### Screening crystals of two elements by density

Our aim is a crystal with a density of 2.09 g/cm³, within 0.20 g/cm³, among 10 crystals of two elements. We calculate candidates one after the other with AM05 in SIESTA. Each candidate comes with a known mean atomic mass, listed below.

```
candidate             mean atomic mass (u)
KF (rock salt)                          29
GaP (wurtzite)                          50
SnSe (Pnma)                             99
SnAs (rock salt)                        97
CdS (zinc blende)                       72
LiCl (rock salt)                        21
TiRh (CsCl type)                        75
Li2Se (antifluorite)                    31
SrCl2 (fluorite)                        53
TiO2 (I4_1/amd)                         27
```

For crystals of two elements, earlier results show that the density mostly rises with the mean atomic mass, with a higher mean atomic mass giving a higher density. This steers the search. First we calculate Li2Se and obtain 2.85 g/cm³. We are above the target and move to a lower mean atomic mass: LiCl, at 21 u, yields 2.09 g/cm³. This crystal is the one the search looks for, so it ends here.